The question was which of 8 crystals that contain oxygen comes to a band gap of 3.729 eV, within 0.100 eV. I calculated the band gap one candidate at a time with r2SCAN in the unnamed code.

The mean atomic mass was known beforehand for all candidates, and I have listed it in the table below.

| candidate | mean atomic mass (u) |
|---|---|
| GdBi2ClO4 (P4/mmm) | 84.3 |
| BaZrO3 (cubic perovskite) | 55.3 |
| LuPO4 (I4_1/amd) | 45.0 |
| Zr4Ti3SnO16 (Pmm2) | 36.8 |
| CeSnO4 (P4/mmm) | 53.8 |
| NaAlO2 (P4_12_12) | 20.5 |
| La2ScGaO6 (C2/m) | 48.8 |
| SnO2 (P4_2/nmc) | 50.2 |

Among crystals that contain oxygen, a higher mean atomic mass has mostly gone with a smaller band gap in earlier results, which helped decide which candidate to try.

1. I started with LuPO4, whose band gap came out at 6.871 eV.
2. This was too high, which called for a higher mean atomic mass. I chose GdBi2ClO4 at 84.3 u, and the result was 1.553 eV.
3. The value fell short, so I went on to BaZrO3, whose mean atomic mass of 55.3 u is lower. It came out at 3.732 eV.

This is therefore the crystal the search was meant to find, reached after three runs.